The task is set for MgZn2O3 (Cm). At which share of Zn replaced by Cd does its band gap come to 1.136 eV, within 0.050 eV? Calculations with PBE in VASP are used to answer this. Calculations can be carried out at 0, 25, 50, 75 and 100 %, and at no other settings.

A first run at 0 % gives 1.517 eV. Too high a value was returned by the first run. That run had been made at an extreme setting. For this reason the remaining candidates all lie on one side, and 25 % is taken next. The result is 1.103 eV. With this, the tolerance is met after two runs. No further runs are made.